**Finding the biaxial strain in the (111) plane that gives ZnSe (zinc blende) the wanted in-plane stress**

The aim of this search is the biaxial strain in the (111) plane that brings the in-plane stress of ZnSe (zinc blende) to 1.3 GPa within 0.3 GPa. All runs use PBEsol in Quantum ESPRESSO 7.5. For this question I am limited to the settings -2, -1, +1 and +2 %, and I cannot place runs between them.

At −2 % I get −2.8 GPa.

The value so far was too low. Since more stretching needs more tensile stress, I moved to −1 %, on the side this points to, and obtained −1.4 GPa.

On a linear estimate through the last two runs, the target lies at about +0.9 %. I used +1 %, the nearest available, and obtained 1.2 GPa.

That is close enough to the target of 1.3 GPa, and the search ends here.